Out of 12 crystals that contain cadmium, which one has an effective electron mass of 0.414 mₑ, within 0.010 mₑ? We calculate effective electron mass one candidate at a time with r2SCAN in GPAW.

Here is the band gap of each candidate, from earlier calculations:

```
candidate      structure  band gap (eV)
Cd3Se2S               R3          1.171
Cd5PbS6               Cm          1.391
Cd6TeSeS4           P3m1          0.296
ZnCd3S4               Pm          1.713
Cd4Hg2Se3S3         P3m1          0.430
Cd2Hg2SeS3          P3m1          0.432
GaInCdSe4            I-4          1.654
CsCdCO3F           P-6m2          2.141
ZnCd3TeSe2S           Cm          1.040
CdS          zinc blende          1.516
Zn2CdO3               R3          0.620
Zn2CdS3            I-4m2          2.127
```

Earlier results for crystals that contain cadmium show that those with a larger band gap mostly have a larger effective electron mass. We can use that to guide the choice.

We begin with Cd6TeSeS4 and get an effective electron mass of 0.120 mₑ.

This is too low. A crystal with a larger band gap is next. This is CsCdCO3F, with a band gap of 2.141 eV. It gives 0.415 mₑ.

This one meets the target of 0.414 mₑ within the tolerance, which makes it the crystal we were after.